### Finding the pressure that gives TiNbGe4 (F222) the wanted density

We want to find the pressure at which TiNbGe4 (F222) has a density of 7.74 g/cm³, within 0.05 g/cm³. The runs are done with r2SCAN in GPAW 26.7.0. Keep in mind that calculations are available only at 0, 5, 10 and 20 GPa, so the answer has to be one of these settings.

We start at 10 GPa and obtain 7.97 g/cm³.

So far the result is too high. Recall that pressure raises the density. Following that, we try 0 GPa next and obtain 7.48 g/cm³.

The linear estimate through the last two runs is about 5.3 GPa. At 5 GPa, the nearest setting available, the result is 7.74 g/cm³.

This meets the target of 7.74 g/cm³ within the tolerance, so no further runs are needed.